On the pressure required for a given lattice parameter c of In3Cu2Ag5 (Pm)

Calculations with PET-MAD-S 1.6, performed in UPET 0.3.1, are used to determine the pressure at which In3Cu2Ag5 (Pm) attains a lattice parameter c of 9.045 Å, to within 0.008 Å. The set of settings at which calculations were possible is limited to 0, 1.5, 3 and 6 GPa.

At 0 GPa, the initial run yields 9.208 Å. The search has so far produced a value that is too high. As pressure usually shortens the lattice parameters, the next run is made at 1.5 GPa, which returns 9.162 Å. A straight line through the last two results reaches the target at about 5.3 GPa. The nearest available setting is 6 GPa, which gives 9.043 Å. With this result inside the tolerance, the search is complete after three runs.

The complete sequence of runs is given in the table that follows, beginning with the earliest.

| pressure (GPa) | c (Å) |
|---|---|
| 0 | 9.208 |
| 1.5 | 9.162 |
| 6 | 9.043 |